# Tuning the lattice parameter a of SrZn2SbAs (P3m1) by share of As replaced by P

We look for the share of As replaced by P that brings the lattice parameter a of SrZn2SbAs (P3m1) to 4.33 Å, to within 0.01 Å, calculating with PET-OMAD-S in UPET. Calculations were possible only at 0, 33.3, 66.7 and 100 %.

We start at 66.7 %, which gives 4.27 Å. The result falls short of the target, and one run gives no direction, so the next run is at 33.3 %. It gives 4.30 Å. The step helped but fell short, so we push on to 0 %. The result is 4.33 Å. With this result inside the tolerance, we can stop the search.